The target is a volume per atom of 34.35 Å³ for Na2Cd3Te4 (P-43m), within 0.09 Å³. The corresponding pressure is located by a sequence of PET-OMat-S calculations in UPET. Calculations can be carried out only at 0, 0.5, 1 and 1.5 GPa.

The search begins at 0 GPa, where the value is 35.61 Å³. The current value is too high. It is known that pressure lowers the volume per atom. The search therefore moves to 1 GPa, which yields 34.33 Å³. With this result inside the tolerance, the search ends.